I looked for a crystal with a maximum zone-centre phonon frequency without LO shift of 673.85 cm⁻¹, within 20.00 cm⁻¹, among 11 crystals that contain phosphorus, working through them one at a time with PBEsol in VASP.

For each candidate, the mean nearest-neighbour distance is known from earlier calculations. Here they are:

| candidate | mean nearest-neighbour distance (Å) |
|---|---|
| Al3InP4 (P-43m) | 2.395 |
| LuAlP2 (P3m1) | 2.433 |
| Al4Bi2SbP (Pmm2) | 2.603 |
| CsK2P (Heusler) | 3.485 |
| Li2NbPO6 (R3) | 1.805 |
| Al2In3As3P2 (R3m) | 2.488 |
| GaPO4 (I-4) | 1.589 |
| AlIn4AsP4 (R3m) | 2.500 |
| BaHg2P2 (P-3m1) | 2.734 |
| Al3CuP2Te2 (P-4m2) | 2.444 |
| GaSbAsP (P3m1) | 2.487 |

The choice was guided by earlier results for crystals that contain phosphorus, where those with a larger mean nearest-neighbour distance mostly have a lower maximum zone-centre phonon frequency without LO shift.

The search began with Al4Bi2SbP, at 360.77 cm⁻¹. This was too low, which called for a smaller mean nearest-neighbour distance. I chose Li2NbPO6 at 1.805 Å, and the result was 789.99 cm⁻¹. Since the result was above the target, I moved to Al3InP4, with a larger mean nearest-neighbour distance of 2.395 Å, and got 423.20 cm⁻¹. The short answer is that we did not find it. Everything we have computed points to a mean nearest-neighbour distance between 1.805 Å and 2.395 Å, and the rule guiding the search says the same, yet no remaining candidate sits in that interval. Across all three runs, the result that came closest was that of Li2NbPO6, with 789.99 cm⁻¹.